Searching crystals of three elements for a crystal with the volume per atom I need

Among 13 crystals of three elements, I looked for one with a volume per atom of 14.031 Å³ (within 0.600 Å³), calculating the candidates one after another with PBE in VASP 6.6.1.

Each candidate comes with a known mean atomic mass, listed here.

| candidate | structure | mean atomic mass (u) |
|---|---|---|
| PbZrO3 | P4mm | 69 |
| Pt3IrSi4 | Pm | 111 |
| ZrAl2Ge | Pmm2 | 54 |
| GaFe2Co3 | P4/mmm | 60 |
| Si2Ge3Pb | Cm | 80 |
| CdHg3S4 | P-43m | 105 |
| Hf3Ni4Ge4 | Immm | 96 |
| Ga2FeSe4 | I-42m | 73 |
| CoNiSi4 | C2/m | 38 |
| La16Mn2Al11 | P-62m | 91 |
| ZnBeO2 | P3m1 | 27 |
| Ti2Al3Cu | Cm | 40 |
| InTlBi2 | P4/mmm | 184 |

In earlier results for crystals of three elements, those with a higher mean atomic mass have mostly had a larger volume per atom as well, and this guides the choice here. Starting with CdHg3S4, the calculation gives 26.797 Å³. That is too high, so the next candidate should have a mean atomic mass that is lower: ZnBeO2, with 27 u. It gives 9.616 Å³. As the result lies below the target, the search continues with ZrAl2Ge, where the mean atomic mass is higher at 54 u, and obtains 18.178 Å³. A straight line through the last two results puts the target at a mean atomic mass of about 41 u. Of the remaining candidates, Ti2Al3Cu comes closest at 40 u, and it gives 15.377 Å³. The last two results, joined by a straight line, suggest a mean atomic mass of about 33 u. That makes CoNiSi4 the next choice, with 38 u, and it returns 12.983 Å³. Going by the results so far and the rule that guided the search, the crystal we want should have a mean atomic mass somewhere between 38 u and 40 u, but none of the candidates still untried falls in that range. The closest result came from CoNiSi4, at 12.983 Å³, so this is where the search ends after five runs.